**Tuning the density of TiPtGe (half-Heusler) by share of Pt replaced by Ni**

To establish the share of Pt replaced by Ni at which the density of TiPtGe (half-Heusler) equaled 8.4 g/cm³ to within 0.2 g/cm³, a series of r2SCAN+rVV10 calculations was run in VASP 6.6.1. Only the settings 0, 25, 50, 75 and 100 % were available for the calculations.

The starting point was 25 %, with a result of 9.3 g/cm³.

The value so far was too high, so a second calculation was performed at 50 % to determine the direction. This gave 8.5 g/cm³.

With this value within the tolerance, the search ended.